Density of states near the Fermi level as the selection criterion among crystals that contain calcium

Among 14 crystals that contain calcium, one with a density of states near the Fermi level of 0.61 states/eV per atom, within 0.03 states/eV per atom, was sought. Candidates were calculated one after another with PBE in VASP.

The volume per atom of each candidate was known from earlier calculations and is listed below.

| candidate | volume per atom (Å³) |
|---|---|
| Ca2FeSbO6 (P4/mmm) | 12.32 |
| Ca2GaAuO4 (P4/mmm) | 13.74 |
| Ba2CaOsO6 (Fm-3m) | 15.04 |
| CaSi2 (I4_1/amd) | 20.76 |
| Ca2FeMoBi4 (P-4m2) | 26.58 |
| CaFeSO (Pmmm) | 16.87 |
| CaRuO3 (I4/mcm) | 11.72 |
| CaMg2Al2 (Cm) | 24.48 |
| Ca2LiMg (Heusler) | 31.43 |
| BaCaAu2Si2 (Pmm2) | 25.30 |
| Ca4SnBi (P4mm) | 33.74 |
| CaNi2 (cubic Laves) | 15.56 |
| BaCaNbFeO6 (F-43m) | 13.04 |
| BaCaNb2O6 (Amm2) | 13.53 |

For crystals that contain calcium, earlier results indicated that the density of states near the Fermi level was mostly higher when the volume per atom was larger. Candidates were picked on that basis. The first candidate was CaRuO3, with a calculated density of states near the Fermi level of 0.52 states/eV per atom. Too low. A larger volume per atom was sought, and BaCaNb2O6, at 13.53 Å³, gave 0.26 states/eV per atom. BaCaNb2O6 did not follow the rule of thumb: its result moved away from the target. Factors besides the volume per atom played a part, and further candidates were calculated. Since the value fell short of the target, CaMg2Al2 was chosen for its larger volume per atom of 24.48 Å³. Its result was 0.40 states/eV per atom. Since the value fell short of the target, Ca2LiMg was chosen for its larger volume per atom of 31.43 Å³. Its result was 1.10 states/eV per atom. From the last two points, a straight line gave about 26.56 Å³ for the volume per atom at the target. Ca2FeMoBi4, with 26.58 Å³, was nearest among those left and gave 0.63 states/eV per atom. The match was found here, after five runs.